# The density of HfTi2GeO8 (P2) as a function of biaxial strain in the (001) plane: work so far

At which biaxial strain in the (001) plane does HfTi2GeO8 (P2) reach a density of 5.591 g/cm³, within 0.010 g/cm³? We settle this with r2SCAN calculations done in VASP 6.6.1. The calculations can be done at -1.2, 0, +1.2 and +2.4 % and at no other settings.

The search begins at +1.2 %, with a result of 5.510 g/cm³. Our current value was too low. Physics helps here: stretching a crystal usually lowers its density. That fixes the side of the next setting, -1.2 %, and the run there gave 5.611 g/cm³.

The target lies between the results at -1.2 % and +1.2 %, so the next run is at 0 %, between the two. It gives 5.563 g/cm³. Settings -1.2 % and 0 % sit next to each other and their results enclose the target of 5.591 g/cm³. Neither is close enough to count. The nearer one is -1.2 %, which gave 5.611 g/cm³. Drawing a straight line between the two results, the target would be met at roughly -0.7 %.